Finding the strain along [001] under uniaxial stress at which Rb2Mg2BiSb (P4mm) has the density we want

Take Rb2Mg2BiSb (P4mm). We change its strain along [001] under uniaxial stress until the density is 4.408 g/cm³, within 0.005 g/cm³. The calculations are PET-MAD-S 1.6, done in UPET 0.3.1. Nothing between the listed points is computed. The available settings are -2, -1, 0, +1 and +2 %.

The search begins at 0 %, which gives 4.382 g/cm³. The value came out too low. What we know is that stretching a crystal usually lowers its density. So −1 % is the sensible next step. It gives 4.410 g/cm³. This is close enough to 4.408 g/cm³. We are done, after two runs. Exactly 4.408 g/cm³ would lie near −0.93 %. That follows from interpolating between the runs.